# A search among crystals with the Heusler structure for a given Young's modulus

We searched among 9 crystals with the Heusler structure for one with a Young's modulus of 84 GPa, within 2 GPa, calculating the Young's modulus with PET-OMAD-S in UPET 0.3.1 for one candidate at a time. Values of the mean nearest-neighbour distance for all candidates are available from earlier calculations and are listed below.

| candidate | mean nearest-neighbour distance (Å) |
|---|---|
| LuNi2Sn | 2.7351 |
| LiCu2Si | 2.4600 |
| YInPd2 | 2.8959 |
| LuTlCu2 | 2.8237 |
| LiIn2Ru | 2.7836 |
| YInCu2 | 2.8312 |
| YPd2Pb | 2.9358 |
| Al2NiCu | 2.5139 |
| HfAlPd2 | 2.7508 |

The choice of candidates was guided by earlier results for crystals with the Heusler structure, in which a larger mean nearest-neighbour distance mostly goes together with a lower Young's modulus. The search started with LiIn2Ru, whose Young's modulus comes out as 114 GPa. The value exceeds the target, and we therefore selected YPd2Pb, whose mean nearest-neighbour distance of 2.9358 Å is larger. Its calculation gives 71 GPa. Going by a linear estimate through the last two results, the target lies at a mean nearest-neighbour distance near 2.8898 Å. Among the remaining crystals, YInPd2 is closest with 2.8959 Å, and it gives 85 GPa. Its value matches the target of 84 GPa within the tolerance, so this is the crystal that was sought.